We looked for a crystal with an electron affinity of 4.77 eV, within 0.06 eV, among 15 sheets that contain selenium. Each candidate was calculated in turn with LDA in GPAW 26.7.0 with local orbitals. The calculations started from structures that had already been relaxed with PBE+D3(BJ).

The table below lists the band gap of the candidates, taken from earlier calculations.

```
candidate                      form  band gap (eV)
ZrSeS                  single layer            0.4
HfSe2                      4 layers            0.2
GaSe                   single layer            1.9
HfSeS                      3 layers            0.3
BiSbTeSe2   turned 180°, Se over Te            0.6
Sb2TeSe2                   3 layers            0.3
MoSe2                  single layer            1.5
BiSb3Te5Se                 2 layers            0.4
As2Se3                     2 layers            1.1
InSe                   single layer            1.5
ZrHfSe3S                   2 layers            0.2
ZrHfSe4                single layer            0.2
AgBiP2Se6                  2 layers            1.2
Pt3Se4S2                   2 layers            0.3
GaInSeS                    2 layers            1.0
```

For sheets that contain selenium, earlier work had found that the electron affinity tended to be smaller when the band gap was larger. This served as a guide in choosing candidates.

1. Starting with BiSb3Te5Se, the calculation gave 4.48 eV.
2. Too low a value led to HfSe2, whose band gap of 0.2 eV was smaller. The calculation gave 5.45 eV.
3. As the value was above the target, Sb2TeSe2 was calculated next, having a larger band gap, 0.3 eV. It gave 4.79 eV.

It was thus the crystal that had been looked for, with a result matching the target of 4.77 eV.